### Searching among crystals that contain chlorine for a given density

Worked exercise: from a list of 12 crystals that contain chlorine, identify one with a density of 2.678 g/cm³, give or take 0.200 g/cm³. The calculations use WC in SIESTA 5.4.2 and are done one by one.

The mean atomic mass of each candidate is already known and is given in the table below.

```
candidate            mean atomic mass (u)
Ca4Cl5F3 (Pm)                        32.9
Na2InCl3 (P-3m1)                     44.5
Sr2H2BrCl (P4mm)                     48.8
InCdS2Cl (P2/m)                      65.4
KClO3 (R3m)                          24.5
Li2HCl (R-3m)                        12.6
Ca2Cl3F (Pmn2_1)                     34.3
Tl2BrCl (R-3m)                      131.0
Cs2KGaCl6 (F-43m)                    58.7
InTl2Cl3 (Cmmm)                     105.0
Li2Cl3 (R-3c)                        24.0
Ba2BiSbCl2O4 (Amm2)                  74.0
```

Previous results for crystals that contain chlorine suggest that a higher mean atomic mass generally accompanies a higher density. The choice of candidate is guided by this.

Take InTl2Cl3 first. Its calculated density is 6.572 g/cm³. Too high, so a lower mean atomic mass is wanted. We take KClO3 (24.5 u), which yields 2.572 g/cm³. That matches the target of 2.678 g/cm³, so this crystal is the one sought.